Here we look for the biaxial strain in the (111) plane at which the volume per atom of Li (fcc) equals 22.01 Å³, within 0.05 Å³, based on PET-MAD-S 1.6 calculations in UPET. Runs are available only at the following settings: 0, +1, +2 and +3 %.

A first run at 0 % yields 20.97 Å³. Going to +2 % is the natural next step, because the value is too low and stretching a crystal usually gives it more volume. The run at +2 % gives 21.68 Å³.

A linear estimate from the last two runs points to about +2.9 %. The run is made at +3 %, the nearest available setting, and yields 22.04 Å³. That is within the tolerance, so the search ends here.